The question addressed here is at which biaxial strain in the (0001) plane the in-plane stress of MgZn3O4 (P3m1) reaches 4.363 GPa, within 0.500 GPa, and it is answered by PET-OMAD-S+D3(BJ) calculations in UPET. Calculations are available only at -2.4, -1.2, +1.2 and +2.4 %, so the answer can be given only in terms of these settings.

The search begins at +1.2 %, where the calculation yields 2.317 GPa. The present value is too low. Given that more stretching needs more tensile stress, the appropriate step is towards +2.4 %, and the run at that setting returned 4.328 GPa. Since this agrees with the target of 4.363 GPa within the tolerance, no further runs are needed.